Problem: find the share of Cs replaced by Rb for which the mean nearest-neighbour distance of CsCl (CsCl type) is 3.3798 Å, within 0.0050 Å. Method: calculations with PBEsol, carried out in VASP 6.6.1. We are restricted to runs at 0, 33.3, 66.7 and 100 %.

Starting at 33.3 %, we obtain 3.4462 Å. The first result exceeds the target. A second point is needed to see the direction, so we calculate at 100 % and get 3.3667 Å. The target lies between the results at 33.3 % and 100 %, so the next run is at 66.7 %, between the two. It gives 3.3782 Å. No more runs are needed, since this result is within the tolerance of the target.